Using VASP at the LDA level, we searched for the share of Si replaced by Bi giving TiSi (Pnma) a lattice parameter a of 6.42 Å, within 0.02 Å. We can carry out calculations at 0, 6.25, 12.5 and 25 %, and at no other settings.

We started at 25 %, which gives 6.79 Å. Starting from an extreme setting gave a value above the target. That leaves only the settings on one side, and 12.5 % comes next, at 6.51 Å. The last two points, joined by a straight line, meet the target at about 8.5 %. We used 6.25 %, the nearest setting, which gives 6.47 Å.

The change was in the right direction but too small, so the next run is at 0 %, giving 6.41 Å. So 0 % is the answer, with 6.41 Å, found in four runs. An interpolation puts exactly 6.42 Å at about 1.04 %.